The pressure at which Sb2Te3 (R-3m) reaches a target minimum optical phonon frequency

Which pressure gives Sb2Te3 (R-3m) a minimum optical phonon frequency of 67.8 cm⁻¹, within 0.8 cm⁻¹? We address this with PET-MAD-S 1.6+D3(BJ) calculations in UPET 0.3.1. Calculations are available only at 0, 2, 4 and 8 GPa.

Our first run uses 0 GPa and returns 51.6 cm⁻¹. A value that is too low results from the first, extreme setting. Only the settings on one side stay in play. 4 GPa follows and gives 61.0 cm⁻¹. A linear estimate from the last two runs points to about 6.9 GPa. We run the closest available setting, 8 GPa. This yields 68.0 cm⁻¹. The search is complete after three runs, as this result lies within the tolerance.